# Target maximum zone-centre phonon frequency without LO shift among crystals of space group Fdd2

I look among 9 crystals of space group Fdd2 for one with a maximum zone-centre phonon frequency without LO shift of 364 cm⁻¹ within 5 cm⁻¹, calculating each candidate in turn with PET-OMat-S in UPET 0.3.1. From earlier calculations, I already have the volume per atom for every candidate:

| candidate | volume per atom (Å³) |
|---|---|
| MoSiGe | 14.5 |
| CoCuSb4 | 22.1 |
| WSiGe | 14.5 |
| TiGaSb | 18.8 |
| FeCoSb4 | 20.4 |
| Sr3As2 | 37.5 |
| TiAlAs | 16.0 |
| Nb3AsP2 | 16.7 |
| Ca2AlPd2 | 22.4 |

Among crystals of space group Fdd2, those with a larger volume per atom have mostly shown a lower maximum zone-centre phonon frequency without LO shift in earlier results. I relied on this when selecting candidates.

My first calculation is for FeCoSb4 and gives 262 cm⁻¹. To bring the value up, I pick MoSiGe, with a smaller volume per atom (14.5 Å³), and get 364 cm⁻¹. So this crystal is the one I was looking for, found after two runs.